Tuning the lattice parameter a of Pb (fcc) by pressure

The question for Pb (fcc) is which pressure puts its lattice parameter a at 4.835 Å, allowing 0.004 Å either way. We find out with PBEsol calculations in GPAW 26.7.0. The settings available for the runs were 0, 1, 2 and 3 GPa, and no others.

At 2 GPa, the first calculation gives 4.864 Å.
The value so far is too high. Since pressure usually shortens the lattice parameters, the next setting should lie on the side that corrects this, so we try 3 GPa, which gives 4.837 Å.
The result is within the tolerance, so the search is complete after two runs in total.